Selection of a crystal with a given shear modulus from crystals of 5 elements

A shear modulus of 109.27 GPa, within 3.00 GPa, is looked for among 12 crystals of 5 elements. Candidates are calculated singly with PET-OMat-S+D3(BJ) in UPET.

The volume per atom of each candidate, known from earlier calculations, is listed in the table below.

| candidate | structure | volume per atom (Å³) |
|---|---|---|
| In4Cu4TeSe3S4 | P1 | 23.10 |
| Bi4Sb4Te5SeS6 | Pm | 28.24 |
| BiSb5Te3Se4S2 | P1 | 27.96 |
| ZnBeCdHgS4 | Cm | 20.71 |
| Al3GaIn4Se6S2 | P3m1 | 25.81 |
| YScAlInN4 | P2/m | 11.58 |
| MgZn2HgSe2S2 | P1 | 23.26 |
| MgZnIn2Si2N6 | P1 | 11.99 |
| ScAl2GaIn2N6 | Cm | 12.86 |
| AlGaIn2Te2Se2 | Pm | 29.61 |
| In4CuAgAs2Te4 | C222 | 30.51 |
| Al2Ga2In2Sb5As | Pm | 29.82 |

Earlier results for crystals of 5 elements show that those with a larger volume per atom mostly have a lower shear modulus. This was used to guide the choice of candidates. The first candidate is In4Cu4TeSe3S4, for which 21.04 GPa is obtained. Too low a value is found, so the search moves to a smaller volume per atom. For YScAlInN4, with 11.58 Å³, 108.99 GPa is obtained. Since the result lies within the tolerance of the target, the search among the crystals is ended here, after two runs.